Targeting a specified effective electron mass in ZrHf3O8 (I-42m) through control of strain along [001] under uniaxial stress

The aim is to find the strain along [001] under uniaxial stress at which the effective electron mass of ZrHf3O8 (I-42m) reaches 0.868 mₑ, within 0.006 mₑ. This is determined by a series of PBEsol calculations in VASP. Calculations are available only at the following settings: -2, -1, 0, +1 and +2 %.

At +1 %, the initial calculation yields 0.840 mₑ. As the result falls short of the target and its dependence on the setting is not yet known, a second point is taken at -1 %, which gives 0.779 mₑ. According to a linear estimate based on the last two runs, the target should be met at about +1.9 %. At +2 %, the nearest setting that can be used, the result is 0.871 mₑ. This agrees with the target of 0.868 mₑ within the tolerance, and the search ends after three runs.